### Biaxial strain in the (110) plane needed for a chosen density in NaW7 (P-4m2)

Target: a density of 17.21 g/cm³ for NaW7 (P-4m2), within 0.05 g/cm³. Setting: biaxial strain in the (110) plane. Method: PET-OMAD-S in UPET 0.3.1. Runs can be done only at -3, -1.5, 0, +1.5 and +3 %, and at no other settings.

First up is 0 %, giving 17.00 g/cm³. So far the result is too low, and stretching a crystal usually lowers its density. That points to -1.5 %, and the run there gives 17.24 g/cm³. This result is within tolerance, and the search is done.